Target density for Mn3Cu3Sn2 (Amm2): a search over share of Cu replaced by Au

Here the share of Cu replaced by Au is varied until the calculated density of Mn3Cu3Sn2 (Amm2) lies within 0.10 g/cm³ of 10.53 g/cm³. All runs use PBE in GPAW 26.7.0. The available settings are 0, 33.3, 66.7 and 100 %, and runs at any other setting are not possible.

The search begins at 33.3 %, where the calculation gives 9.53 g/cm³.

Because the result is too low and one run cannot tell which way to go, 0 % is tried as a second setting, giving 8.34 g/cm³.

Drawing a straight line through the two most recent results puts the target near 61 %, so the next run uses the closest available setting, 66.7 %, and obtains 10.54 g/cm³.

The result is within the tolerance, so the workflow accepts it and stops the search.